Among 12 crystals of space group C2/c, find one with a band gap of 4.0 eV (tolerance 0.2 eV). Calculations: PBE in CP2K, one candidate per run. The crystal structures used here were relaxed with r2SCAN first. For all candidates the mean atomic mass is known already:

| candidate | mean atomic mass (u) |
|---|---|
| ScAlO3 | 23.99 |
| NaMgAlSe3 | 51.87 |
| Y3InN4 | 54.70 |
| Si2SnO6 | 30.10 |
| NaMgAlS3 | 28.41 |
| MgSiO3 | 20.08 |
| Si2GeO6 | 24.98 |
| Ta3WC4 | 96.84 |
| NaMgAlO3 | 20.38 |
| Ta3NbN4 | 86.47 |
| YScSi2O7 | 27.46 |
| Ta2VC3 | 74.81 |

For crystals of space group C2/c, previous calculations show mean atomic mass and band gap mostly moving in opposite directions: a higher mean atomic mass, a smaller band gap. The choice follows from that.

1. Ta2VC3 goes first and gives a band gap of 0.0 eV.
2. As the value fell short of the target, MgSiO3, whose mean atomic mass is lower at 20.08 u, was calculated next and gave 4.7 eV.
3. Linear estimate: the target sits at a mean atomic mass near 28.23 u. Of the remaining candidates, NaMgAlS3 (28.41 u) is closest, giving 2.2 eV.
4. Joining the last two results by a straight line, the target falls at a mean atomic mass of about 22.41 u. Next is ScAlO3, at 23.99 u: 4.0 eV.

So this one matches 4.0 eV, and the search ends here.